For TiGa (P4/mmm), which strain along [001] under uniaxial stress brings the uniaxial stress to 3.2 GPa, within 0.3 GPa? We calculate it with PBEsol, using VASP. The settings we can actually compute are -2.4, -1.2, +1.2 and +2.4 %, and no others.

Starting from -1.2 %, we obtain -1.6 GPa. The value so far is too low. Since more stretching needs more tensile stress, the next setting to try is +1.2 %, and it gives 1.6 GPa. Fit a straight line to the last two results and the target lands at roughly +2.4 %. At +2.4 %, the nearest setting, we get 3.3 GPa. This is close enough to 3.2 GPa, within the tolerance. The search ends after three runs.